## Locating the biaxial strain in the (0001) plane at which Ge2SnTe3 (P-3m1) reached the desired density

The search concerned Ge2SnTe3 (P-3m1): at which biaxial strain in the (0001) plane would its density be 6.32 g/cm³, within 0.01 g/cm³? It was carried out with PET-OMat-S in UPET. Calculations could be performed at -2, -1, 0, +1 and +2 %, and at these settings alone.

The value obtained in the first run, at 0 %, was 6.19 g/cm³.

So far the result had been too low. It is known that stretching a crystal usually lowers its density. The search therefore moved to -1 %, and this gave 6.25 g/cm³.

A straight line through the last two runs reached the target at about -2.2 %. The nearest available setting was -2 %, which gave 6.32 g/cm³.

The result was therefore close enough to the target of 6.32 g/cm³, and no further runs were made.